Runs with PBE in VASP 6.6.1 are used to determine the biaxial strain in the (001) plane at which Si3Ge3N8 (Pm) has a mean nearest-neighbour distance of 1.775 Å, within 0.001 Å. Results can only be obtained for -1.6, -0.8, 0, +0.8 and +1.6 %.

At 0 %, the first calculation gives 1.779 Å. At this stage the result is too high. It is known that stretching a crystal usually moves its atoms apart, so the search moved to −0.8 %, which gave 1.775 Å. The target is met at −0.8 %, where the value is 1.775 Å. The search took two runs.